At which thickness of a film with (11-20) faces does the ionisation energy of GaAlAs2 (R3m) reach 5.203 eV, within 0.008 eV? Calculations with PBE in GPAW should answer this. The available settings are 4.1, 6.1, 8.1 and 10.2 Å, and no others.

At 10.2 Å, the result is 5.140 eV. We started at the end of the range, and the result came out too low. That leaves settings on one side only. Next is 6.1 Å, which gives 5.200 eV. Close enough to the target of 5.203 eV. The search ends after two runs.